At what biaxial strain in the (0001) plane does the mean nearest-neighbour distance of ZrHfTeSe3 (P3m1) reach 2.7085 Å, to within 0.0006 Å? Calculations with r2SCAN+D3(BJ) in GPAW 26.7.0 answer the question. Only certain settings are open to the calculations here, namely -1.5, -1, -0.5 and 0 %.

At 0 %, the starting point, the result is 2.7119 Å.

At this point the value is too high. It is well established that stretching a crystal usually moves its atoms apart, so -0.5 % is the sensible next step. It gives 2.7081 Å.

Close enough to the target of 2.7085 Å, that result ends the search.